For HfTi3C2N2 (Pmmm), we searched for the biaxial strain in the (001) plane yielding a mean nearest-neighbour distance of 2.142 Å within 0.001 Å, with each run calculated at the PBEsol level in VASP 6.6.1. Runs can be carried out only at -1, -0.5, 0, +0.5 and +1 %, with no intermediate settings.

At 0 %, the initial run returns 2.137 Å. It is known that stretching a crystal usually moves its atoms apart. As the value reached so far is too low, the search moves to the side this points to, where +1 % gives 2.148 Å. From a straight line through the last two points, the target should lie at roughly +0.45 %. The run at +0.5 %, the nearest setting available, yields 2.142 Å. This agrees with the target of 2.142 Å within the tolerance, and the search therefore ends here.